The question here is which of 9 crystals of four elements has a longitudinal speed of sound of 7.0 km/s, within 0.1 km/s. We calculate the longitudinal speed of sound for one candidate at a time, using rigid-ion Morse in LAMMPS. For each candidate, the volume per atom from earlier calculations is listed here.

| candidate | volume per atom (Å³) |
|---|---|
| SiGe2SnO8 (P2/m) | 9.7 |
| CaZnFe4O8 (R3m) | 10.9 |
| SiGe2SnO8 (C2/m) | 9.7 |
| ZrMn2SnO6 (R3) | 12.1 |
| Ba4Zr3SnO12 (P4/mmm) | 14.6 |
| Ba3ZrSn2O9 (P-3m1) | 14.3 |
| Ba2SrTi3O9 (P-3m1) | 12.6 |
| Cr3FeCo2O8 (R-3m) | 10.5 |
| CaLi2SiO4 (P3_121) | 11.1 |

In crystals of four elements, as earlier results show, the longitudinal speed of sound mostly decreases as the volume per atom becomes larger. This served as our guide in the search.

First we calculate CaLi2SiO4 and obtain 7.3 km/s.

Since the value is too high, the next choice is ZrMn2SnO6, with a larger volume per atom of 12.1 Å³. Its result is 7.2 km/s.

The next candidate is chosen with a straight line through the last two results, which meets the target at a volume per atom of about 14.1 Å³. This is closest to Ba3ZrSn2O9 (14.3 Å³), which gives 6.5 km/s.

A linear estimate from the last two results gives a volume per atom of about 12.7 Å³. The closest remaining candidate is Ba2SrTi3O9, at 12.6 Å³. It gives 7.0 km/s.

This crystal is the one the search was after. Finding it took four runs in total.